The aim is to set the biaxial strain in the (100) plane so that Y2TaAsO8 (Cm) reaches a volume per atom of 12.347 Å³, to within 0.010 Å³. Calculations with PBE in the unnamed code are used for this. Runs are only possible at -3, -2, -1 and 0 %.

Run one, at 0 %, returns 12.443 Å³. So far the value is too high. Since stretching a crystal usually gives it more volume, the search moves to −2 %. The result is 12.246 Å³.

A linear estimate from the last two points puts the target near −1.0 %. We run at −1 %, the closest setting on offer, and get 12.344 Å³. The result falls within the tolerance. No further runs are needed.